# Data on B3P2N (Imm2): thickness of a film with (100) faces and the resulting surface energy

At which thickness of a film with (100) faces does the surface energy of B3P2N (Imm2) come to 1.505 J/m², within 0.020 J/m²? Calculations with r2SCAN in GPAW are used to answer this. Calculations are available only at the following settings: 4.5, 6, 7.5 and 9 Å.

The search begins at 6 Å, which gives 1.224 J/m². The value is too low. As a single run gives no direction, a second is made at 7.5 Å, giving 1.193 J/m². The last step went the wrong way, so the next run is at 4.5 Å, on the other side. It gives 1.518 J/m². This is within the tolerance, and the search ends after three runs.